**Finding the strain along [11-20] under uniaxial stress that gives AlBPN (P-6m2) its wanted volume per atom**

Calculations with LDA in GPAW 26.7.0 tell us at which strain along [11-20] under uniaxial stress the volume per atom of AlBPN (P-6m2) equals 13.74 Å³ within 0.02 Å³. The available runs use -4.5, -3, -1.5 and 0 %, and nothing lies in between.

Starting at -4.5 %, we find 13.59 Å³. At this point the value is too low. The next run uses -3 %, because stretching a crystal usually gives it more volume, and it gives 13.74 Å³. The search ends here, since the result matches 13.74 Å³ within the tolerance.